# Density of ZnPbTeSe (Fmmm) as a function of pressure

For ZnPbTeSe (Fmmm), the density is to be brought to 8.214 g/cm³ within 0.080 g/cm³ by choosing the pressure. Runs use PBEsol in GPAW. Calculations are limited to 0, 2, 4 and 6 GPa.

First run at 0 GPa: the result is 7.335 g/cm³. So far the result is too low. It is known that pressure raises the density. The search therefore moves to 2 GPa, which gives 8.191 g/cm³. This is close enough, and the search ends.